The question here is at which share of Se replaced by S the volume per atom of CdHgTeSe (R3m) reaches 30.8 Å³, within 0.1 Å³, and calculations with PBEsol in the unnamed code are used to answer it. The calculations, however, can be carried out only at the settings 0, 33.3, 66.7 and 100 %, and the answer must therefore be sought among these values.

At 100 %, the starting point, the result is 29.5 Å³. Since the first run used a boundary setting and fell short of the target, there was no choice about the direction in which to proceed. The following run, with 66.7 %, gave 30.1 Å³. On a linear estimate based on the last two runs the target lies at roughly 28 %. Of the settings available, 33.3 % comes closest, and there the result is 30.8 Å³. The value is within the tolerance, so the search stops at this point.